## Searching crystals of three elements for a target volume per atom

Which of 15 crystals of three elements has a volume per atom of 32.594 Å³, within 0.700 Å³? We calculate the volume per atom with PET-OMAD-S in UPET 0.3.1, one candidate at a time. The table gives the known mean atomic mass of each candidate.

\begin{tabular}{lrr}
\hline
candidate & structure & mean atomic mass (u) \\
\hline
TaSi2C3 & I-4m2 & 45.53 \\
Ti7NbN8 & C2/m & 33.75 \\
Hf3Ti2N5 & R-3m & 70.12 \\
TiNbAl10 & R-3 & 34.22 \\
MgW2O6 & P-31m & 54.22 \\
Ga3Bi2P & Imm2 & 109.68 \\
ZrNbN2 & Pmm2 & 53.04 \\
B3Sb2N5 & R3m & 34.60 \\
Co3RuSi8 & R-3m & 41.88 \\
Y3Sc4N7 & Cm & 38.90 \\
KIO4 & I4\_1/a & 38.33 \\
ZnCd3S4 & Cm & 66.36 \\
Ba3BiN & Pm-3m & 127.00 \\
BaRh2P2 & I4/mmm & 81.02 \\
Nb2VN3 & P-6m2 & 46.46 \\
\hline
\end{tabular}

In crystals of three elements, a higher mean atomic mass usually comes with a larger volume per atom, according to earlier results. The search relies on this.

1. We start with Co3RuSi8. Its volume per atom comes out as 13.036 Å³.
2. The value is too low. Next comes Ba3BiN, with a higher mean atomic mass of 127.00 u, and it gives 32.957 Å³.

That is within the tolerance, so this crystal is the one sought. The search stops here.